Question: at which pressure does the volume per atom of FePd (P4/mmm) reach 13.713 Å³, within 0.030 Å³? Calculations with r2SCAN in VASP 6.6.1 answer it. Runs are available only at 0, 2.5, 5, 7.5 and 10 GPa.

Starting at 10 GPa gives 13.055 Å³. The value is too low, and pressure lowers the volume per atom. So 7.5 GPa comes next. It gives 13.201 Å³.

A straight line through the last two runs reaches the target at about -1.3 GPa. The nearest setting available is 0 GPa. It gives 13.715 Å³. That is close enough to 13.713 Å³. Search done after three runs.

Runs, in the order made:

```
pressure (GPa)  volume per atom (Å³)
10                            13.055
7.5                           13.201
0                             13.715
```